Finding the thickness of a hydrogen-capped film with (11-20) faces that gives SiGe (wurtzite) a chosen band gap

Using RPBE in VASP, we search for the thickness of a hydrogen-capped film with (11-20) faces at which the band gap of SiGe (wurtzite) comes to 3.04 eV, allowing a deviation of 0.08 eV. The crystal structures used here come from an earlier relaxation with r2SCAN. Our calculations admit no settings other than 3.9, 5.9, 7.8 and 9.8 Å.

A first calculation at 9.8 Å returns 1.43 eV. An extreme setting starts the search, and its result falls short of the target. This leaves candidates on one side only. Among them, 5.9 Å comes next and gives 2.28 eV. The last step goes the right way but not far enough, so we move on to 3.9 Å. It gives 3.09 eV. That meets the target: at 3.9 Å the value is 3.09 eV, after three runs.

For reference, the next table gathers all of these runs in the sequence in which they were performed.

```
thickness (Å)  band gap (eV)
9.8                     1.43
5.9                     2.28
3.9                     3.09
```